The aim is to find the biaxial strain in the (001) plane at which PbTe (rock salt) has a minimum direct gap of 1.127 eV (tolerance 0.004 eV). Calculations were run with r2SCAN in VASP 6.6.1. The available settings are limited to -1.5, 0, +1.5 and +3 %.

The search begins at 0 %, which yields 1.089 eV.

The result is under the target, but one run alone gives no direction. At +1.5 %, the value is 1.129 eV. This meets the target within the tolerance, and the search finished after two runs.